## Searching crystals that contain calcium for a chosen effective electron mass

This entry searches 12 crystals that contain calcium for an effective electron mass of 1.32 mₑ. A deviation of 0.04 mₑ is accepted. Each candidate is calculated in turn with PBE+D3(BJ) in GPAW. Earlier calculations provide the minimum direct gap for all candidates. The table gives them.

| candidate | minimum direct gap (eV) |
|---|---|
| Ca2Sb2Te5 (P-3m1) | 0.4 |
| CaB2I8 (P-3m1) | 1.4 |
| Cs2CaH2Cl2 (P4/mmm) | 3.9 |
| Ca4SbI5 (I4/mmm) | 1.8 |
| Rb2CaH2Cl2 (P4/mmm) | 3.7 |
| CaClF (P3m1) | 5.0 |
| CaPbF4 (P4/nmm) | 4.2 |
| Ca4PI5 (I4/mmm) | 2.0 |
| Ca2CdSnCl8 (P4mm) | 2.4 |
| CaCdH2F2 (Cmmm) | 3.6 |
| CaCdF4 (P4/nmm) | 2.8 |
| SrCa2SnF8 (P4mm) | 3.9 |

The choice of candidate follows a rule for crystals that contain calcium. In earlier results, a larger minimum direct gap mostly came with a larger effective electron mass.

First, CaCdF4 is calculated. It gives 0.63 mₑ.

A result that is too low calls for a larger minimum direct gap. The candidate CaClF has 5.0 eV. It yields 1.32 mₑ.

The crystal matches the target within the tolerance. No further candidates are needed.